Si2C (P3m1) and pressure: a step-by-step search for a wanted volume per atom

This search asks which pressure gives Si2C (P3m1) a volume per atom of 12.27 Å³, with a tolerance of 0.03 Å³. The answer comes from a series of calculations with PBEsol in GPAW. Only 0, 2, 4 and 6 GPa are available as settings for the runs, and any answer must be chosen from among them.

At 0 GPa, the starting point of the search, the result is 12.61 Å³. Because the current value is too high, we need to push it the other way. Here a basic physical fact helps: pressure lowers the volume per atom. Following it, we choose 4 GPa and obtain 12.25 Å³. That result is close enough to the target, 12.27 Å³, and the search ends after two runs.